Calculations with r2SCAN+D3(BJ) in VASP 6.6.1 were used to find the biaxial strain in the (110) plane that brings the band gap of GaN (zinc blende) to 2.257 eV within 0.004 eV. The computed settings are restricted to -3, -2, -1 and 0 %.

The search starts at 0 %, with a result of 2.179 eV.

An end setting was used first and its value is too low. Only one side is left to search, and −2 % comes next, with 2.249 eV.

The target has not yet been reached in this direction. A run further on, at −3 %, gives 2.259 eV.

The run at −3 % gives 2.259 eV, which meets the target of 2.257 eV. The search required three runs.

An interpolation between the runs gives about −2.80 % as the setting for exactly 2.257 eV.

The following table lists all runs in chronological order.

| strain (%) | band gap (eV) |
|---|---|
| 0 | 2.179 |
| −2 | 2.249 |
| −3 | 2.259 |